## The strain along [001] under uniaxial stress at which AlGa2Sb3 (Pm) reaches a target density

Runs with PBEsol in VASP 6.6.1 are used to find the strain along [001] under uniaxial stress at which AlGa2Sb3 (Pm) has a density of 5.04 g/cm³, to within 0.01 g/cm³. Calculations are available only at the following settings: -1, 0, +1 and +2 %.

The first setting tried is 0 %, and the value there is 5.11 g/cm³. As the result to date is too high, and because stretching a crystal usually lowers its density, the search moves to +2 %. This gives 5.05 g/cm³. This value is acceptable, being within the tolerance, and the search concludes with two runs in all.